Adjustment of the pressure to reach a chosen density for K2InBiI6 (Fm-3m)

The aim here is to find the pressure at which K2InBiI6 (Fm-3m) has a density of 4.11 g/cm³, within 0.04 g/cm³, using PBEsol calculations in VASP. No intermediate settings are available, as runs are limited to 0, 1.5, 3 and 4.5 GPa.

The search begins with a run at 1.5 GPa. The result is 4.47 g/cm³.

At this point the result is too high. It is known that pressure raises the density, so the search moves to 0 GPa, obtaining 4.12 g/cm³. With this value inside the tolerance, the workflow finishes.